Searching crystals of two elements for a given mean nearest-neighbour distance

In this exercise we search among 10 crystals of two elements for one whose mean nearest-neighbour distance is 2.5902 Å within 0.0300 Å. Each candidate is calculated in turn with PET-OMAD-S in UPET.

We begin with the mean atomic mass, already known for each candidate and collected in the table.

| candidate | structure | mean atomic mass (u) |
|---|---|---|
| RuAs4 | P2_1/c | 80.2 |
| Zr3Au | Pm-3n | 117.7 |
| Si3Ge5 | P-43m | 55.9 |
| MnBe2 | P6_3/mmc | 24.3 |
| Hf2Si | I4/mcm | 128.4 |
| Li5Hg | P-6m2 | 39.2 |
| CuSe | rock salt | 71.3 |
| InTe | rock salt | 121.2 |
| CaAs3 | C2/m | 66.2 |
| Ti6C5 | C2/m | 31.6 |

To guide the choice, we use what earlier results for crystals of two elements show, namely that a higher mean atomic mass usually comes with a larger mean nearest-neighbour distance.

First we calculate InTe and obtain a mean nearest-neighbour distance of 3.0735 Å. This is too high, so we turn to a crystal with a lower mean atomic mass: CaAs3, whose mean atomic mass is 66.2 u. It gives 2.5902 Å. We have therefore found the crystal we were looking for, after two runs in total.